### Search over share of Y replaced by Sc for a target lattice parameter a of YPtSb (half-Heusler)

The question is which share of Y replaced by Sc brings the lattice parameter a of YPtSb (half-Heusler) to 6.3107 Å within 0.0100 Å. It is answered by runs with PBEsol in VASP. Runs are possible only at 0, 25, 50, 75 and 100 %.

At 0 %, the first calculation gives 6.5285 Å. At the extreme setting of the first run, the value is too high. This leaves settings on one side only. The search moves to 50 %. It gives 6.4241 Å. The value moved the right way but is still short of the target. Going on to 75 % gives 6.3693 Å. The direction was right, but the step was too small. The next run is at 100 % and gives 6.3129 Å. This is within the tolerance of the target. The search ends with four runs in total.